Searching single layers for a target ionisation energy

Which of 16 single layers reaches an ionisation energy of 6.0 eV, to within 0.1 eV? Candidates are calculated in turn with HSEsol in VASP 6.6.1. Geometries come from a separate, earlier relaxation with PBE+D3(BJ).

Values of the band gap, known from earlier calculations, are given for each candidate in the table below.

\begin{tabular}{lr}
\hline
candidate & band gap (eV) \\
\hline
SnS2 & 2.34 \\
CuAgI2 & 2.97 \\
MgAl2H8 & 5.88 \\
CdHgCl4 & 3.96 \\
AuI & 2.61 \\
NaBiCl4 & 3.69 \\
CdF2 & 5.84 \\
ZrS2 & 1.85 \\
PtS2 & 2.69 \\
MgCl2 & 7.38 \\
Zn2AsBr & 0.88 \\
In2S3 & 1.79 \\
GeAsSe & 2.77 \\
GaTe & 2.17 \\
ZrHfSe4 & 1.00 \\
ZrSnS4 & 1.01 \\
\hline
\end{tabular}

Within single layers, those with a larger band gap have mostly shown a higher ionisation energy in earlier results, and the selection follows this rule.

The search opens with AuI, at 5.6 eV.

The value is too low, which points to a larger band gap. The next candidate, CuAgI2 at 2.97 eV, gives 6.0 eV.

This is the crystal sought, and the search ends.